## On the share of Se replaced by S required for a given density of Sc2Ge2Se5 (P-3m1)

Calculations with rev-vdW-DF2, performed in VASP, are used to determine the share of Se replaced by S at which Sc2Ge2Se5 (P-3m1) attains a density of 3.55 g/cm³, to within 0.07 g/cm³. The set of settings at which calculations were possible is limited to 0, 40, 60, 80 and 100 %.

A first run is made at 0 %, giving 4.95 g/cm³.

A value that is too high at an extreme setting leaves only one direction open. Accordingly, 40 % was examined next, and it gave 4.46 g/cm³.

Since the last step fell short, the next run proceeds further in the same direction, to 80 %. It gives 3.86 g/cm³.

The last step moved the value in the right direction but not far enough, so the next calculation goes further, to 100 %. It gives 3.53 g/cm³.

This value meets the target of 3.55 g/cm³ within the tolerance, so no further runs are required.